InCuF4 (C2/m): finding the biaxial strain in the (001) plane that gives the wanted mean nearest-neighbour distance

The mean nearest-neighbour distance of InCuF4 (C2/m) should come to 2.063 Å (tolerance 0.001 Å). The biaxial strain in the (001) plane is varied, and each setting is calculated with PBEsol in GPAW. The available settings are -2.4, -1.6, -0.8 and 0 %, and no others can be run.

Starting at 0 %, the calculation gives 2.043 Å. First run used the outermost setting, and the value was too low. That leaves settings on one side only. Next: -1.6 %, which gives 2.056 Å.

Drawing a straight line through the two latest results points to roughly -2.46 %. At -2.4 %, the nearest setting, the value is 2.063 Å. Target reached, and the search ends after three runs.

Below are the runs, in the order they were done.

| strain (%) | mean nearest-neighbour distance (Å) |
|---|---|
| 0 | 2.043 |
| -1.6 | 2.056 |
| -2.4 | 2.063 |